What volume per atom brings the pressure of C (bcc) to 5.8 GPa? We accept anything within 2.0 GPa and find it with PBEsol calculations in the unnamed plane-wave code. The settings we can run are 6.182, 6.258, 6.428, 6.44, 6.64, 6.698, 6.955 and 7.213 Å³, and those are the only ones available to us.

We begin at 6.182 Å³, which gives 9.0 GPa. The result is too high. It helps to recall that a smaller volume means a higher pressure. Following that, we try 6.428 Å³, which gives 0.0 GPa. If we draw a straight line through the last two points, it hits the target near 6.269 Å³. So we run at 6.258 Å³, the closest available setting, and get 0.1 GPa. So the search ends without a setting that works. The results for 6.182 Å³ and 6.258 Å³ sit on either side of 5.8 GPa, and each is outside the tolerance. Of the two, 6.182 Å³ comes closest, with 9.0 GPa. Drawing a straight line between them, we would reach the target at roughly 6.209 Å³.